Tuning the volume per atom of SiC (zinc blende) by biaxial strain in the (001) plane

For SiC (zinc blende), the volume per atom should reach 9.87 Å³, give or take 0.02 Å³. The setting varied is the biaxial strain in the (001) plane, and each run uses PET-OMAD-S in UPET. Runs are available only at the following settings: -3.6, -2.4, -1.2 and 0 %.

A first run at 0 % yields 10.35 Å³. So far the result is too high. It is known that stretching a crystal usually gives it more volume, which points the search toward -2.4 %. That run gives 10.02 Å³. A linear estimate based on the last two runs suggests -3.5 %. Since -3.6 % is the nearest setting available, that is where the next run goes. It gives 9.86 Å³. The result lies within the tolerance, and the search is finished.